Finding the biaxial strain in the (001) plane that gives Si2GeC (Pmn2_1) a set mean nearest-neighbour distance

PBE calculations in GPAW 26.7.0 are used to find the biaxial strain in the (001) plane at which Si2GeC (Pmn2_1) has a mean nearest-neighbour distance of 2.0242 Å, to within 0.0005 Å. Calculations can be done at -2.25, -1.5, -0.75 and 0 % only.

Run 1 at 0 % yields 2.0306 Å.

Current value: too high. It is known that stretching a crystal usually moves its atoms apart. This points to −1.5 % as the next setting, and it gives 2.0241 Å.

That is near enough to 2.0242 Å, so the search ends after two runs.

An interpolation between runs gives about −1.477 % for exactly 2.0242 Å.